Search among 14 crystals that contain tellurium for a band gap of 0.437 eV, within 0.090 eV. Each band gap is calculated separately, with HSE06 in VASP 6.6.1. A relaxation with PBE preceded these calculations. The mean atomic mass is known for all of them. It is listed below.

```
candidate,mean atomic mass (u)
Cs2TeCl6 (Fm-3m),67.3
Hf2TeS3 (Ima2),96.8
BaTiTe2H2 (Pmm2),73.7
CeTeO (P3m1),94.6
Mg2TeS (P3m1),52.1
Y2TeO2 (I4/mmm),67.5
ZnCdTeSe (Pmm2),96.1
Ge4PbTe3Se2 (I4mm),103.8
GeSn2Te2Se (P-3m1),107.4
ZnCdHg3Te4Se (Cm),136.9
Zn3Cd4Te7 (Imm2),109.9
HfWTe8 (P422),138.3
MgTe (P6_422),76.0
Sc2BiSbTe4Se2 (Pm),108.9
```

Among crystals that contain tellurium, earlier results link the two properties. When the mean atomic mass is higher, the band gap is mostly smaller. The choice follows this. Zn3Cd4Te7 is calculated first. It gives 1.500 eV. The result is above the target. So the next pick is ZnCdHg3Te4Se, with a higher mean atomic mass of 136.9 u. It gives 0.369 eV. This is the crystal that was sought.